## Matching a target minimum direct gap within crystals that contain selenium

We ask which of 11 crystals that contain selenium has a minimum direct gap of 0.33 eV, within 0.05 eV, and calculate the minimum direct gap one candidate at a time with WC in Elk. Before these calculations, we relax the crystal structures with PBEsol. We start from the mean atomic mass, which the table gives for each candidate.

```
candidate   structure  mean atomic mass (u)
MgZnSe2          P3m1                  61.9
Ge3TeSeS         P3m1                  76.1
ZrHfSe2O2        Pmm2                  76.6
MgHgSe2           R3m                  95.7
Y2SeO2          P-3m1                  57.8
ZnCdTeSe         P3m1                  96.1
Cd2SeS          P-4m2                  84.0
Zn4Se3S            Pm                  66.3
Ge2SnTe2Se       P3m1                  99.7
MgHgSe2         P-4m2                  95.7
CdSe         wurtzite                  95.7
```

Among crystals that contain selenium, a higher mean atomic mass mostly goes with a smaller minimum direct gap, according to earlier results. The search uses this to pick the next candidate.

MgZnSe2 comes first and gives 1.53 eV. Since the value lies above the target, we choose a higher mean atomic mass and calculate MgHgSe2 (P-4m2) (95.7 u), which gives 0.53 eV. Too high. The next candidate, Ge2SnTe2Se, has a higher mean atomic mass (99.7 u) and yields 0.33 eV. The search therefore ends with this crystal after three runs.